This search uses r2SCAN in the unnamed code to calculate the ionisation energy of 14 films with (110) faces, one at a time, until one comes to 4.9 eV within 0.1 eV.

The table below shows each candidate's band gap, as found in earlier calculations.

| candidate | crystal structure | film | band gap (eV) |
|---|---|---|---|
| TiPtGe(110) | half-Heusler | 4.2 Å | 0.2 |
| TiS2(110) | Pca2_1 | 12.7 Å | 0.8 |
| LiF(110) | rock salt | 12.9 Å | 7.0 |
| YPO4(110) | I4_1/amd | 12.2 Å | 5.5 |
| ScAlN2(110) | P4/mmm | 4.3 Å | 1.5 |
| MoO2(110) | fluorite | 8.7 Å | 0.8 |
| Cd2Ge2BiAs3(110) | – | 8 Å, Bi at the surface | 0.5 |
| BeO(110) | P4_2/mnm | 14.7 Å | 6.1 |
| MgVO3(110) | Cmcm | 9.3 Å | 1.4 |
| SnSeS(110) | Imma | 5.3 Å | 1.3 |
| WSiO4(110) | I4_1md | 8.7 Å | 0.7 |
| SiGeO4(110) | C222_1 | 5.0 Å | 5.1 |
| ZnBeTe2(110) | I-42d | 8.3 Å | 2.4 |
| Cd2SeS(110) | P4/mmm | 5.5 Å | 1.1 |

Among films with (110) faces, a larger band gap has mostly gone with a higher ionisation energy in earlier results. That is used here to pick candidates. Candidate one is Cd2SeS(110), and it gives 5.5 eV. That is too high, so a crystal with a smaller band gap is next: TiPtGe(110), whose band gap is 0.2 eV. It gives 4.3 eV. A straight line through the last two results puts the target at a band gap of about 0.7 eV. Of the crystals left, WSiO4(110) comes nearest, at 0.7 eV, and gives 4.9 eV. This crystal fits the target, and the search ends here.